Calculations with Quantum ESPRESSO at the PBEsol level are applied to 10 crystals that contain carbon, one at a time, to find a crystal whose density is 10.0 g/cm³ within 0.4 g/cm³.

Listed below is the known mean atomic mass of each candidate crystal.

```json
[
  {"candidate": "TiCrCN (P4/mmm)", "mean atomic mass (u)": 31.5},
  {"candidate": "Ta2W2CN3 (Cm)", "mean atomic mass (u)": 98.0},
  {"candidate": "V2CN (P4/mmm)", "mean atomic mass (u)": 32.0},
  {"candidate": "Ti2TaSi3C6 (P3m1)", "mean atomic mass (u)": 36.1},
  {"candidate": "Ta5CN4 (R-3m)", "mean atomic mass (u)": 97.3},
  {"candidate": "Si2Ge5C (P3m1)", "mean atomic mass (u)": 53.9},
  {"candidate": "TaSi5C6 (P3m1)", "mean atomic mass (u)": 32.8},
  {"candidate": "TaNb2C3 (P-6m2)", "mean atomic mass (u)": 67.1},
  {"candidate": "TaWC (P3m1)", "mean atomic mass (u)": 125.6},
  {"candidate": "HfC (R3m)", "mean atomic mass (u)": 95.3}
]
```

For crystals that contain carbon, earlier results show that the mean atomic mass and the density mostly rise together, with a higher mean atomic mass usually coinciding with a higher density, and the search made use of this.

Calculated first, Ti2TaSi3C6 has a density of 5.1 g/cm³. Since the target is undershot, the next candidate is TaNb2C3, whose mean atomic mass is higher at 67.1 u, and it returns 9.8 g/cm³. This crystal is therefore the one that was sought, and the search ended there.